**Searching crystals that contain silicon for a target effective electron mass**

The task is to find, among 12 crystals that contain silicon, a crystal with an effective electron mass of 0.469 mₑ, within 0.020 mₑ. Each candidate is calculated in turn with WC in GPAW 26.7.0. All calculations start from structures relaxed earlier with PBEsol. Earlier calculations give the minimum direct gap of each candidate, listed below.

```
candidate      structure  minimum direct gap (eV)
HfSiGePbO8          Imm2                    0.765
Si3GeC4             P3m1                    3.219
Li4Ti2SiPbO10      P-4m2                    1.999
Si3SnO8               C2                    3.564
SiGeSn2O8           Cmmm                    1.399
Si2GeSnO8           Cmm2                    2.173
Si2N2O            Cmc2_1                    5.009
Si2SnPbO8           Imm2                    1.036
SiO2                Ima2                    6.047
Si2P2O            Cmc2_1                    1.474
Na2SiO3           Cmc2_1                    4.279
Si2As2O           Cmc2_1                    1.214
```

Among crystals that contain silicon, a larger minimum direct gap has mostly gone with a larger effective electron mass in earlier results, which helps us decide what to try.

The search begins with SiO2, which gives 0.608 mₑ.

With the result above the target, the next choice is Si2N2O, which has a smaller minimum direct gap of 5.009 eV. Its result is 0.462 mₑ.

That meets the target of 0.469 mₑ, and this crystal is the one we were after.